To find which of 15 crystals of the CsCl type has a bulk modulus within 7.00 GPa of 48.76 GPa, I calculated the candidates in turn with PBEsol, using GPAW.

I already had the mean nearest-neighbour distance of every candidate from previous calculations, listed below.

```
candidate,mean nearest-neighbour distance (Å)
CoGe,2.500
ZrZn,2.849
MgRh,2.675
AlRu,2.581
ZnRh,2.581
InNi,2.682
HfZn,2.822
TiZn,2.683
WMo,2.720
LaCu,3.113
AuSn,3.017
TiCu,2.633
LaCd,3.342
CuPd,2.571
PbBi,3.393
```

Among crystals of the CsCl type, a larger mean nearest-neighbour distance has mostly gone with a lower bulk modulus in earlier results. I let that steer which candidate to try.

First up was WMo, at 301.14 GPa.

That was too high. I tried PbBi next, with a mean nearest-neighbour distance of 3.393 Å, which is larger, and found 50.60 GPa.

So this one fits, and I did not need to look further.